This entry records a search among 8 crystals that contain lutetium for one with a minimum direct gap of 3.933 eV, within 0.200 eV. Candidates are calculated one after another with PBE0, using VASP 6.6.1. The crystal structures were relaxed beforehand with PBE. The table below gives the known mean atomic mass of every candidate.

| candidate | structure | mean atomic mass (u) |
|---|---|---|
| LuScSi2O7 | C2 | 35.28 |
| LaLuF6 | P2/m | 53.48 |
| LuScO3 | P3m1 | 53.58 |
| LuScTa2O8 | P2 | 59.15 |
| Lu2MgSe4 | spinel | 98.59 |
| LuGaIn2O6 | R3 | 57.03 |
| Ba2LuNbO6 | Fm-3m | 63.85 |
| CsLuTeSe | Pmm2 | 128.61 |

The choice is guided by earlier results for crystals that contain lutetium: in these, the minimum direct gap is mostly smaller where the mean atomic mass is higher.

The first calculation, for CsLuTeSe, gives a minimum direct gap of 2.999 eV.

This is too low, so a crystal with a lower mean atomic mass is tried next: Lu2MgSe4, whose mean atomic mass is 98.59 u. It gives 3.063 eV.

As the result is too low, the search moves to a lower mean atomic mass, choosing Ba2LuNbO6 (63.85 u). This gives 5.174 eV.

Search closed after three runs. On the evidence gathered, the wanted mean atomic mass should lie between 63.85 u and 98.59 u. None of the candidates not yet calculated falls in that window. Of those calculated, Lu2MgSe4 came nearest, at 3.063 eV.